Tuning the in-plane stress of CaCoNiAs2 (I-4m2) by biaxial strain in the (110) plane

We want the biaxial strain in the (110) plane at which CaCoNiAs2 (I-4m2) has an in-plane stress of 1.5 GPa, to within 0.2 GPa. To find it we run MACE-MPA-0 in MACE 0.3.16 at several settings. Runs are possible only at -2, -1, +1 and +2 %.

Starting point: -2 %, which gives -2.2 GPa. The current result is too low. It helps to recall that more stretching needs more tensile stress. Following that, we moved to +1 %, with a result of 0.8 GPa.

The linear estimate from the two latest results is about +1.7 %. At +2 %, the nearest available setting, the result is 1.5 GPa. This is within the tolerance, and the search is complete after three runs.